## Screening crystals of three elements by volume per atom

The question is which of 13 crystals of three elements reaches a volume per atom of 12.1 Å³, to within 1.0 Å³. Each candidate is calculated separately with PBE, using the unnamed code.

We already know the mean atomic mass of each candidate. These values are listed here.

| candidate | structure | mean atomic mass (u) |
|---|---|---|
| Sc2Al3As3 | P-3m1 | 49.5 |
| In4Bi3P | I-42m | 139.6 |
| TaPtGe4 | P-6m2 | 111.1 |
| Mg3Sn3N | P3m1 | 63.3 |
| Zr2SF | P4/mmm | 58.4 |
| HfSi3O2 | Cmcm | 49.1 |
| Y3NbO2 | P-3m1 | 65.3 |
| Sc2Ta3O | I4/mmm | 108.1 |
| ScBBr6 | P4/mnc | 66.9 |
| Bi2Te2O3 | Cmm2 | 103.0 |
| Mn3AlN4 | I-42m | 31.0 |
| Zr3AlN4 | I4/mmm | 44.6 |
| Zn2GeN3 | P-3m1 | 40.9 |

The choice is guided by earlier results for crystals of three elements. In these, the crystals with a higher mean atomic mass mostly also have a larger volume per atom.

First, Bi2Te2O3 is calculated. The result is a volume per atom of 21.5 Å³. Too high. Following the rule of thumb, we pick ScBBr6, with a lower mean atomic mass of 66.9 u. The result is 35.8 Å³. Here the rule of thumb fails. The result for ScBBr6 moved away from the target, so the mean atomic mass is not the whole story. We keep searching. To lower the result, we choose a lower mean atomic mass. The candidate Mn3AlN4 (31.0 u) gives 9.9 Å³. Linear estimate: a mean atomic mass of about 34.0 u. Nearest candidate left: Zn2GeN3, with 40.9 u. Result: 10.0 Å³. Too low. Following the rule of thumb, we pick Sc2Al3As3, with a higher mean atomic mass of 49.5 u. The result is 20.2 Å³. Linear estimate from the last two results: mean atomic mass about 42.7 u. The nearest remaining candidate, Zr3AlN4 at 44.6 u, gives 11.5 Å³. This crystal meets the target of 12.1 Å³ within the tolerance. The search ends here, after six runs.